### Determination of the strain along [0001] under uniaxial stress at which BaInAuAs2 (P3m1) attains a target density

The strain along [0001] under uniaxial stress at which the density of BaInAuAs2 (P3m1) reaches 7.24 g/cm³, within 0.01 g/cm³, was sought by calculations at the PBEsol level with GPAW. Only the settings -3, -1.5, 0, +1.5 and +3 % can be used for the runs.

The first run, at 0 %, gave 7.34 g/cm³.

So far the result is too high. It is known that stretching a crystal usually lowers its density. Accordingly, +1.5 % is chosen as the next setting, and 7.27 g/cm³ is obtained.

The direction of the last step was correct, but a larger change was required. At +3 %, 7.20 g/cm³ was obtained.

No setting reaches the target within the tolerance. The target of 7.24 g/cm³ lies between the results for the neighbouring settings +1.5 % and +3 %, but neither result is close enough. The closest is obtained with +1.5 %, at 7.27 g/cm³. A straight line between the two results reaches the target at about +2.1 %.

The following table lists every run in the sequence in which it was carried out.

```
strain (%)  density (g/cm³)
0                      7.34
1.5                    7.27
3                      7.20
```